Using MACE-MPA-0 in MACE, I searched for the pressure at which SrZrRu6Si4 (P6/mmm) has a lattice parameter c of 7.050 Å, with a tolerance of 0.001 Å. For this part of the report, the only settings that could be modelled were 0, 2, 4 and 8 GPa.

At 4 GPa, the first calculation gives 7.045 Å. It is known that pressure usually shortens the lattice parameters. As the result up to this point was too low, this pointed towards 2 GPa, which gave 7.050 Å. This is close enough to 7.050 Å to meet the tolerance, and so the search ended.